## Lattice parameter c of LuF3 (P-3m1) as a function of pressure

This search determines the pressure that gives LuF3 (P-3m1) a lattice parameter c of 4.16 Å within 0.01 Å. Each run is an r2SCAN+D4 calculation in VASP. Only the following settings can be computed: 0, 4, 8 and 12 GPa.

Starting at 0 GPa, the result is 4.20 Å. The next run uses 4 GPa and gives 4.16 Å. It was chosen because the value so far is too high and pressure usually shortens the lattice parameters. This meets the target within the tolerance. The search ends after two runs.